In this search, the setting that changes is the biaxial strain in the (001) plane, and the goal is a volume per atom of 20.43 Å³ for OsSbSe (P2_1/c), within 0.04 Å³. All runs use PBEsol in GPAW 26.7.0. The calculations can only be carried out at a fixed set of settings, namely 0, +0.8, +1.6 and +2.4 %.

We begin at +1.6 %, which gives 20.18 Å³.

With the current result too low, physics offers a clear hint: stretching a crystal usually gives it more volume. Following that hint, the search moves to +2.4 %, which gives 20.42 Å³. That result lies within the tolerance, and the search ends here, after two runs.